Choice of biaxial strain in the (0001) plane for a required mean nearest-neighbour distance in Al2O3 (R-3c)

We need the biaxial strain in the (0001) plane that brings the mean nearest-neighbour distance of Al2O3 (R-3c) to 1.862 Å, within 0.002 Å. Runs are made with PBE in GPAW 26.7.0. The calculations cover -1.6, -0.8, 0, +0.8 and +1.6 %. No other settings are available.

We begin at 0 % and get 1.880 Å.
It is known that stretching a crystal usually moves its atoms apart. The value is too high, so −1.6 % is the next setting. It gives 1.863 Å.
That meets the target of 1.862 Å within the tolerance. No further runs are needed.